# The biaxial strain in the (0001) plane at which CuRhO2 (R-3m) reaches a target minimum direct gap

The aim of this experiment is to find the biaxial strain in the (0001) plane at which CuRhO2 (R-3m) has a minimum direct gap of 1.135 eV, with a tolerance of 0.010 eV. The runs use PBEsol in VASP. We can perform runs at -1.5, 0, +1.5 and +3 %, but at no other settings.

Run 1 is made at 0 %. It gives 0.990 eV.

The value lies below the target, and a single point does not tell the direction, so we try +3 % next and obtain 1.129 eV.

This value satisfies the tolerance, so the protocol stops at this point.